# Selecting from crystals that contain tungsten a crystal with a chosen density

We now seek, among 8 crystals that contain tungsten, a crystal with a density of 8.0 g/cm³, allowing 0.3 g/cm³. The density is obtained with AM05 in VASP for one candidate after another.

The following table lists the known mean atomic mass of every candidate.

| candidate | structure | mean atomic mass (u) |
|---|---|---|
| WMoSi4 | P2 | 65 |
| Cs2WCl6 | Fm-3m | 74 |
| Ti3W5 | R32 | 133 |
| W2MoN3 | P-6m2 | 84 |
| WAs2 | C2/m | 111 |
| W4N3 | I4/mmm | 111 |
| RuWCN | P6_3mc | 78 |
| VWMo2Si8 | I-4m2 | 54 |

Within crystals that contain tungsten, earlier results show a higher mean atomic mass mostly paired with a higher density, and this is what guides the choice here. The first candidate is VWMo2Si8, whose density comes out as 6.9 g/cm³. The result lies below the target. We therefore turn to a crystal with a higher mean atomic mass, namely WMoSi4 (65 u), and obtain 8.2 g/cm³. This crystal satisfies the search, which ends here after two runs.